The task is to pick out, from 12 crystals that contain gallium, a crystal whose band gap is 4.9 eV within 0.1 eV. Each candidate is calculated in turn with PBE+D3(BJ), using Quantum ESPRESSO. The relaxation of the structures was done separately, with PBEsol, before these calculations.

Below, each candidate is listed with its mean atomic mass, which was known beforehand.

```
candidate    structure  mean atomic mass (u)
GaAlSb2           P3m1                    85
Al3GaInBP6          Cm                    39
AlGa2InP4        P-4m2                    51
GaInBiP           P3m1                   106
Ga3As2P             Cm                    65
Ga3In2P5           R3m                    59
Li2AlGaO4         C2/m                    22
Ga2InP3           P3m1                    58
Ga2InAsN2         P3m1                    60
Ga3InSb2As2         Pm                    90
Al2GaP2N          P3m1                    33
Al6GaP7            R3m                    32
```

Among crystals that contain gallium, a higher mean atomic mass has mostly gone with a smaller band gap in earlier results. That helped decide which candidate to try.

The first calculation, for Ga3In2P5, gave 0.9 eV. The value is too low, so the next choice was Li2AlGaO4, whose mean atomic mass is lower at 22 u. It came out at 4.8 eV. That matches the target of 4.9 eV within the tolerance, so this is the crystal I was looking for. It took two runs to find it.